Our aim was to identify, among 11 crystals of space group R3c, a crystal with a formation energy of −1.137 eV/atom to within 0.080 eV/atom. Each candidate's formation energy was calculated in turn with WC in SIESTA. For each candidate we already had the mean atomic mass, as shown in the following table.

```
candidate  mean atomic mass (u)
Ag3AsO3                      64
AlGaO3                       29
LiTaO3                       47
AlInS3                       48
Ag3PO3                       58
ZnSiTe3                      95
BiFeO3                       63
ZnSiS3                       38
RuBiO3                       72
MnRuO3                       41
AlBiO3                       57
```

The selection was guided by the trend seen earlier for crystals of space group R3c, in which a higher mean atomic mass mostly comes with a higher formation energy.

For LiTaO3, the first candidate, the formation energy turned out to be −2.935 eV/atom. As that fell short of the target, RuBiO3 followed, a crystal with a higher mean atomic mass (72 u), and it gave −1.145 eV/atom. This is the crystal that was sought, so the search ended here after two runs.